Which of 11 crystals that contain cadmium has a minimum direct gap of 0.8 eV, within 0.1 eV? I calculated the minimum direct gap with LDA (VWN) in FLEUR, one candidate at a time. Before the calculations, the crystal structures had been relaxed with PBEsol. The table below gives the known mean atomic mass of every candidate.

| candidate | structure | mean atomic mass (u) |
|---|---|---|
| Mg2ZnCdO4 | P4/mmm | 36.30 |
| Zn2CdTeSe2 | P3m1 | 88.12 |
| CdS | zinc blende | 72.23 |
| Hf2ZnCdO6 | R3 | 63.08 |
| MgCd2S3 | P3m1 | 57.55 |
| MgZn2Cd3S6 | P3m1 | 57.05 |
| Mg3CdSe2S2 | Cmm2 | 50.92 |
| Cd4HgTe5 | I-4 | 128.82 |
| ZnCd3Se4 | P-43m | 89.81 |
| CdSb2O6 | P-31m | 50.21 |
| Mg3CdTeS3 | P3m1 | 51.14 |

I relied on a trend seen in earlier results for crystals that contain cadmium: where the mean atomic mass is higher, the minimum direct gap mostly falls. The first candidate is MgZn2Cd3S6, and its minimum direct gap comes out as 1.2 eV. The result lies above the target, so the next candidate was CdS, with a higher mean atomic mass of 72.23 u. Its result is 0.9 eV. I therefore take this crystal as the answer to the search, after two runs in total.